The mean nearest-neighbour distance of LuF3 (ReO3 type) should come to 2.1320 Å (tolerance 0.0010 Å). The strain along [001] under uniaxial stress is varied, and each setting is calculated with PBEsol in GPAW. The available settings are -1.2, 0, +1.2 and +2.4 %, and no others can be run.

At +1.2 % the result is 2.1372 Å.

Stretching a crystal usually moves its atoms apart. With the value too high, that points to 0 % as the next setting. Result: 2.1317 Å. This meets the target of 2.1320 Å. Search ends.